The goal is a defect formation energy of 5.375 eV, within 0.100 eV, found among 11 zinc vacancies. The defect formation energy of each candidate is calculated in turn with PBE in the unnamed code.

For reference, the table below gives the outward shift of the neighbours of the candidates, taken from earlier calculations.

| candidate | crystal structure | defect | mean outward shift of neighbours (Å) |
|---|---|---|---|
| Zn3Cd2SeS4 | R3m | Zn vacancy (next to 4 S), cell of 39 atoms | 0.07 |
| Mg4Zn3O7 | C2/m | Zn vacancy (site 2 of 2), cell of 55 atoms | 0.14 |
| Mg2ZnHgO4 | Amm2 | Zn vacancy, cell of 31 atoms | 0.60 |
| ZnCdTe2 | R3m | Zn vacancy, cell of 27 atoms | −0.08 |
| Zn3Ag3Ge2 | Pmm2 | Zn vacancy (site 2 of 2), cell of 31 atoms | −0.06 |
| MgZn3Cd2O6 | C2 | Zn vacancy (site 1 of 2), cell of 35 atoms | 0.37 |
| ZnIn2Se4 | I-4 | Zn vacancy, −1% biaxial strain in the (001) plane, cell of 34 atoms | −0.15 |
| MgZnSe2 | P3m1 | Zn vacancy, cell of 35 atoms | 0.06 |
| ZnO | zinc blende | Zn vacancy, cell of 31 atoms | 0.21 |
| MnZnS2 | Cm | Zn vacancy, cell of 31 atoms | 0.04 |
| Zn5Cd2O7 | R3m | Zn vacancy (site 2 of 5), cell of 41 atoms | 0.30 |

In earlier results for zinc vacancies, the defect formation energy was mostly higher where the outward shift of the neighbours was larger. This helps decide which candidate to try.

1. For the Zn vacancy in ZnCdTe2, the first candidate, the calculation gives 2.359 eV.
2. That is too low, so next is a crystal with a larger outward shift of the neighbours. This is the Zn vacancy in MgZn3Cd2O6, at 0.37 Å, and it gives 5.435 eV.

This is the crystal we were looking for, so the search stops here.